### Finding a crystal with a chosen band gap among crystals of space group P31m that contain sulfur

In this example we had 9 crystals of space group P31m that contain sulfur and wanted to find one with a band gap of 0.94 eV, within 0.07 eV. We calculated the band gap with r2SCAN in GPAW, one candidate at a time.

The table below lists the mean atomic mass of each candidate, which was already known before the search.

```
candidate,mean atomic mass (u)
MgCd6Hg5Te6S6,110.82
Cd3Te2S,104.08
ZnHg8Te6S3,140.66
Zn6Te5S,88.53
Zn3SiGe2C3S3,41.81
Cd12TeSe2S9,80.13
Mg5Cd6HgTe6S6,81.44
MgCd5S6,64.89
ZnBe5Cd3Hg3S12,59.76
```

We used a trend seen in earlier results for crystals of space group P31m that contain sulfur: those with a higher mean atomic mass mostly had a smaller band gap. This guided which candidate we picked.

The search started with Zn3SiGe2C3S3. The calculation gave 1.80 eV. This was too high, so next we chose a crystal with a higher mean atomic mass: Cd12TeSe2S9, whose mean atomic mass is 80.13 u. It gave 0.93 eV. This crystal met the target of 0.94 eV within the tolerance, so we stopped.